Which of 15 crystals of space group Cm that contain phosphorus has a density of 4.910 g/cm³, within 0.060 g/cm³? The density is calculated for one candidate at a time, with PET-OMAD-S in UPET.

The table below lists the mean atomic mass of each candidate, which is already known.

| candidate | mean atomic mass (u) |
|---|---|
| AlGa3AsP3 | 50.5 |
| B4As3P | 37.4 |
| AlGa2As2P | 57.9 |
| GaIn2AsP2 | 72.7 |
| AlGaPN | 35.4 |
| AlIn3As2P2 | 72.9 |
| GaIn4As2P3 | 77.2 |
| AlIn3SbAsP2 | 78.8 |
| Al4GaSbP4 | 42.3 |
| Ta2SbPS2 | 96.5 |
| Al2In3As3P2 | 68.5 |
| Al3Ga2SbAs2P2 | 55.4 |
| AlGa3Sb3P | 79.1 |
| InB5P6 | 29.6 |
| Al2Ga2SbAsP2 | 56.5 |

The choice here is guided by earlier results for crystals of space group Cm that contain phosphorus: a higher mean atomic mass mostly comes with a higher density.

The search begins with AlGa3AsP3. Its density is 4.031 g/cm³.

The result lies below the target. The next candidate therefore has a higher mean atomic mass: AlGa2As2P, at 57.9 u, which gives 4.392 g/cm³.

A linear estimate based on the last two results points to a mean atomic mass of about 68.5 u, and Al2In3As3P2, the nearest remaining candidate at 68.5 u, yields 4.568 g/cm³.

Next comes Ta2SbPS2, whose mean atomic mass of 96.5 u is closest to the linear estimate of 89.1 u. Its result is 8.593 g/cm³.

A linear estimate from the last two results places the target near a mean atomic mass of 70.9 u. The closest remaining candidate is GaIn2AsP2 (72.7 u), which yields 4.939 g/cm³.

That matches the target of 4.910 g/cm³, so this is the crystal that was sought.